For La (P6_3/mmc), the biaxial strain in the (0001) plane that gives a mean nearest-neighbour distance of 3.6101 Å, within 0.0007 Å, is sought with PBEsol calculations in the unnamed plane-wave code. The search is limited to runs at -1, -0.5, 0, +0.5 and +1 %.

At 0 %, the result is 3.6140 Å. So far the result is too high, and stretching a crystal usually moves its atoms apart. The search therefore moves to -0.5 %: 3.6106 Å. That meets the target of 3.6101 Å within tolerance. The search stops here, after two runs.